# Search over pressure for a target volume per atom of In2Ag (I4/mcm)

This search looked for the pressure that brought the volume per atom of In2Ag (I4/mcm) to 21.439 Å³, within 0.050 Å³, using PBEsol calculations in the unnamed plane-wave code. The settings open to the runs were limited to 0, 1, 2 and 4 GPa.

At 0 GPa, the first result was 21.778 Å³. The value so far was too high. Since pressure lowers the volume per atom, the next run used 1 GPa, which gave 21.465 Å³. That value was close enough to 21.439 Å³, and the search stopped there, having taken two runs.